Determination of the biaxial strain in the (001) plane at which KTaO3 (cubic perovskite) attains a target band gap

The aim was to find the biaxial strain in the (001) plane for which the band gap of KTaO3 (cubic perovskite) equals 2.136 eV to within 0.010 eV. To this end, PBE calculations were run with Quantum ESPRESSO. The geometries used were obtained from a preceding relaxation with PBEsol. No runs can be carried out except at -1.6, -0.8, 0, +0.8 and +1.6 %.

The starting point was +1.6 %, for which 2.117 eV was found. A value below the target was obtained in the first run, which used a setting at one end of the range. The search is therefore continued on the one remaining side, with +0.8 %. The result is 2.168 eV. The target of 2.136 eV is bracketed by the results for +0.8 % and +1.6 %, two neighbouring settings, yet it is not met within the tolerance by either. Of the two, +1.6 % comes closest, with 2.117 eV. If a straight line is drawn between the results, the target is reached at about +1.30 %.